# A wanted minimum direct gap among crystals of space group P-3m1: search notes

Target: a minimum direct gap of 2.504 eV (tolerance 0.070 eV) among 10 crystals of space group P-3m1. I run LDA in GPAW on one candidate after another.

Earlier calculations give the following mean nearest-neighbour distance for the candidates:

```
candidate	mean nearest-neighbour distance (Å)
BaMg2P2	2.722
CaMg2As2	2.690
CaMg2Bi2	2.949
MgBe2As2	2.361
WSeS	2.428
CaMg2P2	2.614
Na2AgI3	3.046
MgPb2Se3	2.875
CaMg2Sb2	2.879
Ca3Sb2	3.107
```

In earlier results for crystals of space group P-3m1, mean nearest-neighbour distances and minimum direct gaps mostly move in opposite directions, a larger mean nearest-neighbour distance with a smaller minimum direct gap. That guides which candidate I try. I start with BaMg2P2: 1.589 eV. That is below the target. I move to a smaller mean nearest-neighbour distance and take WSeS (2.428 Å), which gives 1.766 eV. Too low. I switch to a smaller mean nearest-neighbour distance, choosing MgBe2As2 at 2.361 Å: 2.480 eV. This is the crystal I was looking for, and the search ends after three runs.